**Tuning the volume per atom of Al3Ga2InAs6 (Cm) through the share of As replaced by P**

For Al3Ga2InAs6 (Cm), the goal is a volume per atom of 23.146 Å³ within 0.100 Å³, and PBEsol calculations in the unnamed plane-wave code are used to find the share of As replaced by P that achieves it. Only the settings 0, 16.7, 66.7, 83.3 and 100 % were available for the calculations, and any answer must be drawn from them.

Starting at 100 %, the calculation returns 21.099 Å³. With the first run at a limit of the range and its value too low, the search could move in one direction only. It turned next to 66.7 %, and the result was 21.907 Å³. Drawing a straight line through the last two results places the target near 16 %. The run at 16.7 %, the nearest possible setting, gives 23.149 Å³. The value is therefore acceptable, and the search concludes after three runs in total.